The task is to pick, from 12 crystals of three elements, a crystal whose band gap is 1.805 eV, within 0.070 eV. The band gap is computed with PBEsol in VASP, one candidate after another. The formation energy values below come from earlier calculations, one for each candidate.

```
candidate  structure  formation energy (eV/atom)
Mg7ZnS8         Cmmm                     -1.3662
Cs2GeF6        Fm-3m                     -2.8159
LiSbS2           R3m                     -0.5628
Zr6FeTe2       P-62m                     -0.6048
ZrNiSi4         R-3m                     -0.4856
Sn5Se4S         R-3m                     -0.4472
FeSbI         Pmn2_1                     -0.0929
MgCo4O5          I-4                     -1.0855
GeSnPb3           Cm                      0.2464
CrInBr3       P2_1/c                     -0.7069
AlIn3O4         Amm2                     -1.6666
KBC7            Amm2                     -0.1162
```

In crystals of three elements, the formation energy and band gap have tended to move in opposite directions in earlier results: a higher formation energy mostly means a smaller band gap. That guides the search. I started with CrInBr3, whose band gap comes out as 0.208 eV. That is too low, so the next candidate should have a lower formation energy: Mg7ZnS8, with -1.3662 eV/atom. It gives 1.815 eV. So this is the one, and the search ends after two runs.